We want to know the pressure for which the mean nearest-neighbour distance of FePt (P4/mmm) comes to 2.60 Å within 0.01 Å. Calculations with MEAM, carried out in LAMMPS, will tell us. You are limited to the settings 0, 5, 10 and 20 GPa, and no runs can be made at values in between.

We begin with a run at 5 GPa, which gives 2.62 Å.

Since the value is too high and pressure usually brings the atoms closer together, there is no need to test settings on the other side. The next run, at 10 GPa, produces 2.60 Å.

The result is within the accepted tolerance, so we can stop.